Which share of W replaced by Fe gives TaW (Cmmm) the lattice parameter c we want?

Using PBEsol in Quantum ESPRESSO 7.5, I look for the share of W replaced by Fe at which the lattice parameter c of TaW (Cmmm) equals 4.51 Å, within 0.01 Å. I can only run the calculations at 0, 6.25, 12.5 and 25 %, so the answer must be picked from these settings.

I begin with 12.5 %, which yields 4.47 Å. Too low, but from one point I do not know which way to move. A second run at 0 % gives 4.51 Å. That is within the tolerance, which ends the search.